Which of 12 crystals of space group I4mm has a formation energy of −1.2089 eV/atom, within 0.0800 eV/atom? The formation energy is calculated for one candidate at a time with PBE+D3(BJ) in VASP 6.6.1. The mean nearest-neighbour distance of each candidate is known from earlier calculations and is listed in the table below.

| candidate | mean nearest-neighbour distance (Å) |
|---|---|
| Ca3TaBiO7 | 2.10 |
| Bi4Br3ClO4 | 2.61 |
| Fe4Te3S | 2.37 |
| CdSnO2 | 2.18 |
| CuSn7O8 | 2.19 |
| In2NiBi2 | 2.97 |
| InAgSn | 3.02 |
| InAuSn | 2.99 |
| InCuSn | 2.84 |
| MgSn2PbO4 | 2.10 |
| ZrGePb2O6 | 2.08 |
| Mg2SnPbO4 | 2.08 |

The choice of candidates is guided by a trend seen in earlier results for crystals of space group I4mm: where the mean nearest-neighbour distance is larger, the formation energy is mostly higher as well. Starting with ZrGePb2O6, the calculated formation energy is −2.0388 eV/atom. Because the last result falls short of the target, Fe4Te3S is taken next for its larger mean nearest-neighbour distance of 2.37 Å. Its result is −0.1521 eV/atom. The straight line through the two latest results reaches the target at a mean nearest-neighbour distance near 2.21 Å, so CuSn7O8, at 2.19 Å the nearest remaining choice, is calculated next. It gives −1.2451 eV/atom. CuSn7O8 meets the target of −1.2089 eV/atom with −1.2451 eV/atom, after three runs.